At which biaxial strain in the (100) plane does GaCuSe2 (Pmn2_1) attain a density of 5.41 g/cm³, to within 0.01 g/cm³? This was determined from PET-MAD-S 1.6 calculations performed with UPET 0.3.1. Calculations are available only at the following settings: -1, 0, +1 and +2 %.

An initial calculation at 0 % yields 5.48 g/cm³. It is known that stretching a crystal usually lowers its density. As the value so far was too high, the search moved to +1 %, where the result was 5.41 g/cm³. The tolerance is thus satisfied, and the search terminates after two runs.